## Finding the strain along [001] under uniaxial stress that gives ZrRuP (Pnma) its target volume per atom

The question for ZrRuP (Pnma) is at which strain along [001] under uniaxial stress its volume per atom reaches 15.29 Å³, within 0.01 Å³. We answer it with r2SCAN calculations in the unnamed plane-wave code. For this study, runs are limited to -1, -0.5, 0, +0.5 and +1 %, with nothing in between.

We start at 0 % and get 15.26 Å³. So far the result is too low. We know that stretching a crystal usually gives it more volume, so that points to +1 % as the next setting. It gives 15.32 Å³. A straight line through the last two runs reaches the target at about +0.50 %. The nearest available setting is +0.5 %, which gives 15.29 Å³. That is inside the tolerance, so the search stops here after three runs.